# Finding a chosen density in one of the crystals that contain yttrium

The task is to find a crystal with a density of 6.32 g/cm³, within 0.07 g/cm³, among 10 crystals that contain yttrium. Calculations run one by one with SevenNet-0 in SevenNet.

Already available for all candidates: the mean atomic mass.

| candidate | structure | mean atomic mass (u) |
|---|---|---|
| YCrO3 | R-3c | 37.8 |
| YAgSn | P6_3mc | 105.2 |
| LuY2ScO6 | P3m1 | 49.4 |
| LaYNb2O8 | C2 | 45.1 |
| YAlGa6N8 | C2/m | 40.4 |
| YSc2Al2N5 | C2/m | 30.3 |
| LaYSc2O6 | Pmn2_1 | 41.4 |
| LuYSc2O6 | R3 | 45.0 |
| YMnO3 | P6_3/mmc | 38.4 |
| YCuAs2 | P4/nmm | 75.6 |

Among crystals that contain yttrium, a higher mean atomic mass mostly goes with a higher density. This is known from earlier results. The search uses it to pick candidates.

First: YCrO3. Result: 5.49 g/cm³.

The value is too low, so the search moves to a higher mean atomic mass. LuY2ScO6 has 49.4 u, and its result is 6.33 g/cm³.

This is the crystal the search was for. The search ends.